### Finding the share of Sb replaced by As that gives AlGa5Sb6 (C222) the wanted mean nearest-neighbour distance

Goal: find the share of Sb replaced by As at which the mean nearest-neighbour distance of AlGa5Sb6 (C222) is 2.470 Å, give or take 0.008 Å. The calculations are done with r2SCAN in VASP. Only a fixed set of settings is available for runs, namely 0, 33.3, 66.7, 83.3 and 100 %.

At 0 %, the first calculation gives 2.658 Å. The first run already used the setting at one end of the range, and the result came out too high. That leaves only the settings on one side, so the next run uses 33.3 %, which gives 2.536 Å. A straight line through the last two runs reaches the target at about 51 %. The nearest available setting is 66.7 %, which gives 2.492 Å. Drawing a straight line through the last two results puts the target near 83 %. We run the closest setting, 83.3 %, and get 2.473 Å. This falls inside the tolerance, so the search is finished.